We want to find the biaxial strain in the (001) plane at which K2GeAs2 (Ibam) has a density of 3.082 g/cm³, to within 0.007 g/cm³. The calculations use MACE-MPA-0 in MACE 0.3.16. In this set of calculations, runs are possible at 0, +1, +2 and +3 % and nowhere in between.

We start at 0 % and get 3.181 g/cm³. We are too high at the moment. Recall that stretching a crystal usually lowers its density. Following that, we try +1 % next, which gives 3.131 g/cm³. A straight line through the last two runs reaches the target at about +2.0 %. The nearest available setting is +2 %, and it gives 3.082 g/cm³. This is within the tolerance, and no further runs are needed.